### Finding a crystal with a given Young's modulus among crystals of space group Cm that contain nitrogen

Which of 16 crystals of space group Cm that contain nitrogen has a Young's modulus of 286.66 GPa, within 10.00 GPa? We calculate the Young's modulus with PET-OMAD-S in UPET 0.3.1, one candidate at a time.

The formation energy of each candidate is known from earlier calculations and is listed in the table below.

```
candidate   formation energy (eV/atom)
Sc4GaInN6                        -1.36
Zr2TaNbN4                        -1.64
Ta5WN6                           -1.15
AlGaIn3N5                        -0.38
Al4Ga4P7N                        -0.45
SiGe3Sn2N8                       -0.17
Hf2Ti3VN6                        -1.81
Al2In4PN5                        -0.32
Sc4InB2N7                        -1.10
Zr2VWN4                          -1.15
Al3GaIn2N6                       -0.81
YGaInN3                          -0.70
GaAlN2                           -1.05
GaB2SbN2                         -0.43
YGa4InN6                         -0.60
Ga3InAsN3                        -0.12
```

Among crystals of space group Cm that contain nitrogen, a higher formation energy has mostly gone with a lower Young's modulus in earlier results. This guides which candidate to try next. Starting with Hf2Ti3VN6, we obtain 375.55 GPa. This is too high, so we move to a crystal with a higher formation energy: Sc4GaInN6, with -1.36 eV/atom. It gives 293.21 GPa. This crystal therefore meets the target of 286.66 GPa, and the search is complete.